There are 13 crystals of space group Pn-3m to choose from. We want a volume per atom of 20.7 Å³, with a tolerance of 0.8 Å³. VASP computes one candidate at a time with PBE.

Below, each candidate appears with its known mean atomic mass.

| candidate | mean atomic mass (u) |
|---|---|
| Ti2O | 37 |
| ReBi2 | 201 |
| Fe2Sb | 78 |
| Ag2Au | 138 |
| Al3Rh2 | 57 |
| TaSi2 | 79 |
| V2S | 45 |
| TeS2 | 64 |
| Cd2Se3 | 92 |
| Fe2O | 43 |
| Au2S | 142 |
| SiGe2 | 58 |
| Te2O | 90 |

We limit the rule to crystals of space group Pn-3m. For these, earlier results show that a higher mean atomic mass mostly means a larger volume per atom. The next candidate is chosen accordingly.

The search begins with Ag2Au. It gives 36.1 Å³. The result lies above the target. So we move to a lower mean atomic mass. Ti2O, with 37 u, gives 15.1 Å³. The linear estimate from the last two results is a mean atomic mass of about 64 u. The closest remaining candidate is TeS2, with 64 u. Its result is 32.0 Å³. A straight line through the last two results puts the target at a mean atomic mass of about 46 u. Among those left, V2S comes nearest, at 45 u. It gives 21.2 Å³. This crystal is the one we were looking for. The search ends.